# Tuning the electron affinity of ZrSn3S8 (single layer) by strain along the line at right angles to a shortest lattice vector under uniaxial stress

Using VASP with PBE, we searched for the strain along the line at right angles to a shortest lattice vector under uniaxial stress that brought the electron affinity of ZrSn3S8 (single layer) to 5.88 eV, within a tolerance of 0.01 eV. Only the settings -1.5, -0.75, 0, +0.75 and +1.5 % were available for the calculations.

The starting point was +1.5 %, with a result of 5.93 eV. With the first result too high at an end of the available range, all remaining candidates lay on a single side. +0.75 % was tried next and gave 5.91 eV. Continuing in the same direction beyond the last setting, a run at 0 % gave 5.88 eV. This met the target of 5.88 eV within the tolerance, completing the search after three runs.